Search over pressure for the target lattice parameter a of Al2SbP (R3m)

For Al2SbP (R3m), we vary the pressure and calculate the lattice parameter a with PBEsol in SIESTA 5.4.2 until it meets 4.05 Å, within 0.01 Å. The available runs cover 0, 2, 4, 6 and 8 GPa and no other settings.

The search begins at 0 GPa, with a result of 4.13 Å. The current result is too high, and pressure usually shortens the lattice parameters. The next run therefore uses 2 GPa and yields 4.09 Å.

A straight line through the two latest results meets the target near 4.0 GPa, so the next run uses 4 GPa and returns 4.05 Å. That is within the tolerance, which ends the search after three runs.